Selection from sheets that contain tantalum by energy above the bulk

Among 12 sheets that contain tantalum, one with an energy above the bulk of 0.476 J/m², within 0.006 J/m², was to be found. Candidates were calculated one at a time with PBE+D3(BJ) in GPAW. For each candidate the layer spacing was known beforehand from earlier calculations, as shown in the following table.

```
candidate	form	layer spacing (Å)
TaWSe2S2	2 layers	6.24
LiTa2S4	2 layers	12.16
Hf3TaSe5S3	2 layers	6.02
TaTeSe	4 layers	6.53
Ta2Nb2Se7S	2 layers	6.32
Ta2Se3S	2 layers	6.24
TaSe2	5 layers	6.36
HfTaTe4	2 layers	6.59
HfTaVSe6	2 layers	6.05
Ta2BiPS4O4	2 layers	5.24
Ta2NiS5	2 layers	6.04
TaReS4	2 layers	6.06
```

Among sheets that contain tantalum, earlier results indicate that the energy above the bulk is mostly higher where the layer spacing is larger. This served as a guide in the search. The first calculation was done for TaTeSe and gave an energy above the bulk of 0.648 J/m². The result exceeded the target, and Ta2BiPS4O4, whose layer spacing was 5.24 Å, was chosen for its smaller layer spacing. It gave 0.382 J/m². The last two results, joined by a straight line, reach the target at a layer spacing of about 5.70 Å. The candidate nearest to this, Hf3TaSe5S3 (6.02 Å), gave 0.475 J/m². This lies within the tolerance, and the search was stopped after three runs, with this crystal as the result.